At what biaxial strain in the (100) plane does W2SeS3 (Cm) reach a mean nearest-neighbour distance of 2.4409 Å, to within 0.0010 Å? To find out, we run r2SCAN+D3(BJ) calculations in VASP 6.6.1 at several settings. The settings available for a run are -1.2, 0, +1.2 and +2.4 %, and nothing in between.

We start at 0 % and get 2.4239 Å. So far the value is too low, and stretching a crystal usually moves its atoms apart. That points to +1.2 % as the next setting, and it gives 2.4319 Å. From the last two runs, a linear estimate lands at about +2.5 %. The closest setting we have is +2.4 %. There the value is 2.4404 Å. That is close enough to 2.4409 Å, and the search ends after three runs.

All runs are summarised in the following table, kept in the order in which they ran.

| strain (%) | mean nearest-neighbour distance (Å) |
|---|---|
| 0 | 2.4239 |
| 1.2 | 2.4319 |
| 2.4 | 2.4404 |